## The density of crystals of two elements and the closest match to a target

Of 11 crystals of two elements, one is sought whose density comes to 2.8 g/cm³, within 0.5 g/cm³. Each candidate is calculated in turn with LAK in VASP. The mean atomic mass of the candidates, known in advance, is listed below.

| candidate | structure | mean atomic mass (u) |
|---|---|---|
| TaC | zinc blende | 96 |
| SiGe | P-6m2 | 50 |
| SnO2 | Pa-3 | 50 |
| TaRu | CsCl type | 141 |
| GeO2 | Pa-3 | 35 |
| CuW3 | Fm-3m | 154 |
| VN | zinc blende | 32 |
| ScB12 | Fm-3m | 13 |
| Nb3Al | Pm-3n | 76 |
| LaP | rock salt | 85 |
| Rb2S | antifluorite | 68 |

Earlier results for crystals of two elements show that those with a higher mean atomic mass mostly have a higher density. This guides the choice among the candidates.

1. The calculation for CuW3 comes first and yields 16.6 g/cm³.
2. Too high, so the search moves to a lower mean atomic mass. The choice is ScB12, with 13 u, which gives 2.8 g/cm³.

This is the crystal that was looked for, and the search stops here.